### Looking for a target maximum zone-centre phonon frequency without LO shift among crystals of space group Pmmm

We are looking for a crystal among 11 crystals of space group Pmmm with a maximum zone-centre phonon frequency without LO shift of 215.80 cm⁻¹, give or take 8.00 cm⁻¹. Each candidate is calculated in turn with PET-OMAD-S in UPET 0.3.1. Known mean atomic mass of the candidates:

| candidate | mean atomic mass (u) |
|---|---|
| ZrTaSi2 | 82 |
| ZrWO4F2 | 47 |
| Sn8Te7S | 117 |
| Cd3Ni3Au2 | 113 |
| TiTaSiGe | 82 |
| LiLaSnP2 | 65 |
| LiLaGeP2 | 56 |
| Al5Cu | 33 |
| Ti2SiGe | 49 |
| ZrTaGe2 | 104 |
| LiLaPbP2 | 83 |

In earlier results for crystals of space group Pmmm, the crystals with a lower maximum zone-centre phonon frequency without LO shift were mostly the ones with a higher mean atomic mass, so we use the mean atomic mass to guide the search.

The first candidate is Ti2SiGe, and its maximum zone-centre phonon frequency without LO shift comes out as 361.63 cm⁻¹. Too high, so the next candidate should have a higher mean atomic mass. We take LiLaSnP2 (65 u) and get 321.57 cm⁻¹. From the last two results, a straight line suggests a mean atomic mass of about 107 u. Among the remaining crystals, ZrTaGe2 with 104 u is closest. It gives 290.86 cm⁻¹. The result is above the target, so we move to a higher mean atomic mass and try Cd3Ni3Au2, at 113 u. It gives 206.49 cm⁻¹. The search ends here. From the numbers so far and the rule guiding the search, the crystal we want needs a mean atomic mass somewhere between 104 u and 113 u. None of the candidates still untested falls in that range, so we are stopping. The best we saw was Cd3Ni3Au2, with 206.49 cm⁻¹.